### Which pressure gives MgZn2O3 (Imm2) the wanted lattice parameter c

We search for the pressure that brings the lattice parameter c of MgZn2O3 (Imm2) to 4.4757 Å, allowing 0.0040 Å, using vdW-DF-cx in SIESTA. Only the settings 0, 5, 10 and 15 GPa can be computed, and the search is restricted to them.

At 0 GPa, the first result is 4.5645 Å. So far the result is too high. It is known that pressure usually shortens the lattice parameters. This points to 5 GPa as the next setting, which yields 4.4751 Å. That meets the target of 4.4757 Å within the tolerance. The search ends after two runs.